We search 15 crystals that contain silver for a band gap of 0.965 eV, within 0.080 eV, calculating one candidate at a time with r2SCAN in Quantum ESPRESSO. The geometry comes from another method: we relax each crystal structure with PBEsol before computing anything else.

The table gives the mean atomic mass of each candidate, which we know from the start:

| candidate | structure | mean atomic mass (u) |
|---|---|---|
| CuAgO | Cmme | 62.5 |
| LiAgS2 | Pnnm | 44.7 |
| K3AgBr4 | Pm-3m | 68.1 |
| AgBr | rock salt | 93.9 |
| Ag5Cl4F | I4/mmm | 70.0 |
| Cs2LiAgCl4 | P4mm | 65.3 |
| NbAg4 | I4/m | 104.9 |
| Li2Ag3Au3 | P-6m2 | 116.0 |
| Y2Ti4AgAuO12 | Pm | 43.3 |
| AgAu3 | Cu3Au type | 174.7 |
| CrAgS2 | P-3m1 | 56.0 |
| LaAg3Si2 | P6/mmm | 86.4 |
| Co2NiAg | P4/mmm | 71.1 |
| AgPt3 | Cmmm | 173.3 |
| NaCu3Ag2Cl6 | P31m | 53.5 |

Here the mean atomic mass helps us. For crystals that contain silver, earlier results show that a higher mean atomic mass mostly means a smaller band gap, so we pick candidates accordingly.

First up is AgPt3. It comes out at 0.000 eV. Since we're below the target, we try NbAg4, with its lower mean atomic mass of 104.9 u. It gives 0.000 eV. That lands too low. We choose CuAgO, which has a lower mean atomic mass of 62.5 u, and get 0.463 eV. Too low. We move to a lower mean atomic mass and take Y2Ti4AgAuO12, whose mean atomic mass is 43.3 u. It gives 1.759 eV. A straight line through the last two results puts the target at a mean atomic mass of about 55.1 u. Of the crystals left, CrAgS2 comes nearest, at 56.0 u, and gives 0.636 eV. Fitting a straight line to the last two results, we land at a mean atomic mass of roughly 52.3 u. Among those left, NaCu3Ag2Cl6 is closest with 53.5 u, and it gives 1.019 eV. Here we find it: this is the crystal we are after.